**The biaxial strain in the (0001) plane at which Ag3AsO3 (R3c) reaches a target strain normal to the plane**

At which biaxial strain in the (0001) plane does the strain normal to the plane of Ag3AsO3 (R3c) reach 1.07 %, within 0.20 %? SevenNet-0 calculations in SevenNet answer this. Runs are possible at -2, -1, +1 and +2 %, and at no other setting.

At +1 %, the first calculation yields -0.97 %. The current result is too low. We use the fact that a crystal that is stretched in a plane usually gets thinner across it and choose -2 % as the next setting. This run gives 2.11 %. A straight line through the last two runs reaches the target at about -1.0 %. The nearest available setting, -1 %, gives 1.01 %. We accept this result, since it falls within the tolerance around the target 1.07 %. The search ends after three runs.